The task is to find which of 8 crystals of space group I-42m that contain arsenic has an estimated Vickers hardness of 6.03 GPa, within 0.08 GPa. Single-candidate runs with PBEsol in VASP 6.6.1 are used. The mean nearest-neighbour distance of each candidate, known from earlier calculations, is listed below.

| candidate | mean nearest-neighbour distance (Å) |
|---|---|
| B4AsP3 | 1.969 |
| Ga4AsP3 | 2.365 |
| Al4AsP3 | 2.380 |
| Ga4SbAs2P | 2.421 |
| AlGa2InAs4 | 2.478 |
| In4AsP3 | 2.557 |
| GaAl3As4 | 2.458 |
| Ga4Sb2AsP | 2.466 |

For crystals of space group I-42m that contain arsenic, earlier results indicate that the estimated Vickers hardness is mostly lower when the mean nearest-neighbour distance is larger. This is used to select candidates.

Starting with Ga4Sb2AsP gives 5.57 GPa. The value is below the target. The next candidate, GaAl3As4, has a smaller mean nearest-neighbour distance (2.458 Å) and gives 6.07 GPa. This meets the target within the tolerance, and the search among the crystals ends here.